This brief searches 12 crystals that contain sodium for one whose formation energy is -1.062 eV/atom, to within 0.050 eV/atom. Each candidate is calculated in turn with PBEsol, using VASP 6.6.1. The mean nearest-neighbour distance of each candidate is known from earlier calculations and is listed below.

| candidate | mean nearest-neighbour distance (Å) |
|---|---|
| Na3AgO2 (R-3m) | 2.084 |
| KNa4AuSb2 (R-3m) | 3.019 |
| Na3AsS4 (P-43m) | 2.412 |
| Na5Li3O4 (P-43m) | 2.254 |
| NaIO3 (P2_13) | 1.949 |
| K3Na3Cu6As4 (Cm) | 2.676 |
| BaNa6As (R-3m) | 3.179 |
| Na2Fe3P2Cl2 (C2/c) | 2.403 |
| KBaNa4 (P-6m2) | 3.790 |
| Na2Be2SbAs (P-6m2) | 2.591 |
| NaVS2 (R-3m) | 2.521 |
| NaVO3 (C2/c) | 1.815 |

Among crystals that contain sodium, a larger mean nearest-neighbour distance mostly goes with a higher formation energy, according to earlier results. The search uses this to choose the next candidate. The search begins with Na3AgO2. Its formation energy is -0.870 eV/atom. This is too high, so a crystal with a smaller mean nearest-neighbour distance is tried next: NaIO3, whose mean nearest-neighbour distance is 1.949 Å. It gives -1.055 eV/atom. The result is close enough to -1.062 eV/atom, so this crystal is the one the search was looking for.